We look for a crystal with a density of 9.3 g/cm³, give or take 0.2 g/cm³, among 12 crystals that contain cobalt. The calculations use PET-OMAD-S in UPET and are done for one candidate at a time.

For each candidate, the mean atomic mass is known in advance. It is listed here.

| candidate | structure | mean atomic mass (u) |
|---|---|---|
| Al2CoRu | Heusler | 53 |
| Co2IrSi3 | P4/mmm | 66 |
| HfCo2 | cubic Laves | 99 |
| CoNiGe2 | Pmc2_1 | 66 |
| GaCo | CsCl type | 64 |
| CoSb3 | Im-3 | 106 |
| CoCuSi4 | R-3m | 39 |
| CoCuTe4 | P2_1/c | 105 |
| HfCo6Ge6 | P6/mmm | 74 |
| NbCo3 | Cu3Au type | 67 |
| Li3In2CoO6 | C2/m | 34 |
| CoAsO3 | P4mm | 36 |

Earlier calculations on crystals that contain cobalt show that the density mostly increases with the mean atomic mass. This rule, which we apply only to crystals that contain cobalt, guides the choice. For the first candidate, CoCuSi4, we obtain a density of 4.9 g/cm³. The result is below the target. The next candidate should have a higher mean atomic mass, so we take HfCo2 (99 u) and obtain 12.7 g/cm³. Drawing a straight line through the last two points, we expect the target near a mean atomic mass of 73 u. The closest remaining candidate is HfCo6Ge6, at 74 u, which yields 9.7 g/cm³. From a straight line through the last two results we estimate a mean atomic mass of 71 u. The nearest candidate left is NbCo3, with 67 u, giving 9.7 g/cm³. This is too high, so we turn to a crystal with a lower mean atomic mass: GaCo, with 64 u. It gives 9.3 g/cm³. The result fits the target of 9.3 g/cm³, so this is the crystal we wanted. In all, the search took five runs.